The question is which of 8 tungsten-doped crystals that contain cobalt has a change in volume per atom of -0.50 %, within 0.10 %. The change in volume per atom is calculated for one candidate at a time with r2SCAN in VASP 6.6.1. For each candidate, the table below gives the distance to the site's neighbours obtained in previous calculations.

```
candidate,crystal structure,defect,mean distance to neighbours (Å)
TaCo2,cubic Laves,"W-doped, cell of 24 atoms",2.46
NbCo2,cubic Laves,"W-doped, cell of 24 atoms",2.77
TaAlCo2,Heusler,"W-doped, cell of 32 atoms",2.53
ZrCo2,cubic Laves,"W-doped, cell of 24 atoms",2.44
ZrCo2Si2,I4/mmm,"W-doped, cell of 25 atoms",2.93
CoSi2,fluorite,"W-doped, cell of 24 atoms",2.32
TaCo3,Cu3Au type,"W-doped, cell of 32 atoms",2.52
Zr4Co7Si6,Im-3m,"W-doped, cell of 34 atoms",2.69
```

In earlier results for tungsten-doped crystals that contain cobalt, the distance to the site's neighbours and the change in volume per atom mostly move in opposite directions, a larger distance to the site's neighbours corresponding to a smaller change in volume per atom. This trend directs the search.

For W-doped ZrCo2, the first candidate, the calculation gives 2.76 %. The value lies above the target. Choosing a larger distance to the site's neighbours, the next candidate is W-doped NbCo2 at 2.77 Å, giving -0.57 %. The crystal sought has thereby been found, after two runs in total.